GaAlAs2 (R3m): finding the pressure that gives a chosen mean nearest-neighbour distance

Which pressure brings the mean nearest-neighbour distance of GaAlAs2 (R3m) to 2.455 Å, within 0.001 Å? Calculations with r2SCAN, carried out in VASP, settle this. Calculations can be run only at the settings 0, 0.5, 1, 1.5 and 2 GPa.

Starting at 0.5 GPa, we obtain 2.450 Å. The value so far is too low. It is known that pressure usually brings the atoms closer together. The next setting is therefore 0 GPa, on the side this points to. It gives 2.455 Å. This meets the target of 2.455 Å within the tolerance. The search stops after two runs.